Among 12 crystals of four elements, one with a band gap of 1.3 eV, within 0.1 eV, was sought. Candidates were calculated one after another with PBEsol in FLEUR MaX-R8.1. Before these calculations, the structures were relaxed with r2SCAN. The mean atomic mass of each candidate was already known and is listed below.

| candidate | structure | mean atomic mass (u) |
|---|---|---|
| Ba2TaAlO6 | Fm-3m | 58 |
| SrTiAl2O6 | R32 | 29 |
| GeBi2Te2Se2 | R-3m | 129 |
| TaAl2W3Mo2 | C2 | 122 |
| YInCd2O5 | P6_3/mmc | 57 |
| CdHgSeS | Pmm2 | 106 |
| SrZr2PbO6 | P4/mmm | 57 |
| Sr2SiGeO6 | Fm-3m | 37 |
| HfTi2W3N6 | P3m1 | 76 |
| Al4SbAs2P | P-42m | 51 |
| CsMgBiH6 | P3m1 | 41 |
| Sr2ZrTaO6 | P4/mmm | 54 |

Earlier data on crystals of four elements linked a higher mean atomic mass with a smaller band gap in most cases. This relation, limited to crystals of four elements, directed the search.

For Sr2ZrTaO6, the first candidate, the result was 0.0 eV. Below target, so the search moved to a lower mean atomic mass: SrTiAl2O6 (29 u) gave 1.9 eV. Linear estimate of the mean atomic mass at the target: about 37 u. Nearest remaining candidate: Sr2SiGeO6 (37 u). Result: 1.3 eV. This was the crystal sought, and the search for 1.3 eV ended after three runs.